Density of MoS2 (P6_3/mmc) as a function of strain along [1-100] under uniaxial stress

At which strain along [1-100] under uniaxial stress does the density of MoS2 (P6_3/mmc) come to 5.034 g/cm³, within 0.004 g/cm³? Calculations with rev-vdW-DF2 in Quantum ESPRESSO give the answer. Results can be looked up for the settings -3, -2, -1 and 0 %, but not for any intermediate setting.

The search begins with a run at -1 %. The result is 4.976 g/cm³. We know that stretching a crystal usually lowers its density. With the value too low, the next run uses -3 % and gives 5.036 g/cm³. With this result the target of 5.034 g/cm³ is met, and the search ends.